The goal is to find the thickness of a film with (10-10) faces that gives AlN (wurtzite) a band gap of 3.005 eV, within 0.007 eV. Calculations with LAK in VASP are used for this. A relaxation with PBE was done first. The calculations here use the resulting structures. The calculations can only be done at 5.4, 8.1, 10.8 and 13.5 Å.

The first calculation is at 10.8 Å. The result is 3.079 eV. This value is too high. One run does not show which way to go. So a second run is made at 13.5 Å. It gives 3.130 eV. The value moved away from the target. I therefore switched to the other side, to 8.1 Å. The result is 3.007 eV. The result matches 3.005 eV within the tolerance. So the search stops after three runs.

The runs described so far are listed below. The first run is at the top.

| thickness (Å) | band gap (eV) |
|---|---|
| 10.8 | 3.079 |
| 13.5 | 3.130 |
| 8.1 | 3.007 |